For Al2SbP (R3m), the biaxial strain in the (0001) plane is sought at which the mean nearest-neighbour distance equals 2.4212 Å, within 0.0010 Å. Calculations with LDA, carried out in GPAW, provide the answer. Calculations can be performed only at the following settings: -1.2, 0, +1.2 and +2.4 %.

A first calculation at 0 % yields 2.4305 Å. At this stage the result is too high. It is known that stretching a crystal usually moves its atoms apart, and the search therefore moves to -1.2 %, where the value is 2.4209 Å. This value lies within the tolerance, so no further runs are needed.